Screening of crystals that contain phosphorus for a chosen band gap

To find which of 11 crystals that contain phosphorus has a band gap of 0.74 eV within 0.06 eV, I calculated the candidates one by one using VASP 6.6.1 at the RPBE+D3 level. For each candidate, the volume per atom was already available from earlier calculations. These values are as follows.

```
candidate   structure  volume per atom (Å³)
SrSnP          P4/nmm                29.366
MgSnP          P4/nmm                22.550
In2SbP           P3m1                30.998
AlBP2           P-4m2                15.858
GaBP2           P-4m2                15.749
In6Sb3As2P       P31m                32.081
InBP2           P-4m2                17.879
AlInP2         Pmn2_1                23.153
AlInSbP           R3m                27.643
AlP          wurtzite                20.577
Al2PCl         Pmn2_1                25.293
```

Earlier results for crystals that contain phosphorus show that those with a larger volume per atom mostly have a smaller band gap, and I used this to guide the choice.

I began with AlInP2, which gave 1.55 eV.

This is too high, so I turned to a crystal with a larger volume per atom: SrSnP, whose volume per atom is 29.366 Å³. It gave 0.00 eV.

I estimated the required volume per atom at about 26.400 Å³ with a straight line through the last two points. Al2PCl, at 25.293 Å³, was the closest match left and gave 0.73 eV.

This crystal is the one that was sought, and the search ended after three runs.